For MoSe2 (P6_3/mmc), the aim is to locate the biaxial strain in the (0001) plane at which the minimum direct gap equals 1.344 eV within 0.020 eV. The runs below were done with LDA in Elk. Atomic positions and cells were taken from a prior relaxation with PBE+D3(BJ). Calculations for this entry are available only at 0, +1.2, +2.4 and +3.6 %.

A first calculation at +3.6 % returns 1.145 eV.

The opening run sat at the end of the available range and fell short of the target. Only one direction is left to try, so +2.4 % follows, with a result of 1.239 eV.

A linear estimate from the last two results puts the target near +1.1 %, so the next run is at +1.2 %, the closest setting available, and gives 1.343 eV.

This result lies within the tolerance, and the search ends.

Below, the same runs are set out one per row, following the order in which they were made.

```
strain (%)  minimum direct gap (eV)
3.6                           1.145
2.4                           1.239
1.2                           1.343
```